The task is to find, among 11 crystals of three elements, a crystal with a longitudinal speed of sound of 3.24 km/s, within 0.10 km/s. We calculate the longitudinal speed of sound for one candidate after another, with PBE in the unnamed plane-wave code. The table below summarizes the volume per atom of each candidate, taken from earlier calculations.

| candidate | structure | volume per atom (Å³) |
|---|---|---|
| NaSbO3 | R-3 | 13.641 |
| GaInN2 | R-3m | 11.368 |
| In2HgS4 | P-42m | 27.017 |
| W2MoN3 | I4/mmm | 10.411 |
| ScAlO3 | R32 | 10.308 |
| Hf2N2O | Imm2 | 20.478 |
| Zr3TiO8 | C222 | 13.834 |
| Ba2MnO3 | C2/c | 18.181 |
| ZrSO | P2_13 | 15.791 |
| Y2ZnPt | P4/mmm | 22.193 |
| TiSnO4 | I-4m2 | 13.033 |

For crystals of three elements, earlier results suggest a simple trend: the volume per atom and the longitudinal speed of sound tend to move in opposite directions, so a larger volume per atom mostly means a lower longitudinal speed of sound. We let this trend guide the search.

1. We start the search with ZrSO and obtain 6.42 km/s.
2. That lies above the target, so we look for a larger volume per atom. The choice is In2HgS4, whose volume per atom is 27.017 Å³, and the result is 3.30 km/s.

This crystal is the one we were looking for, so the search ends here.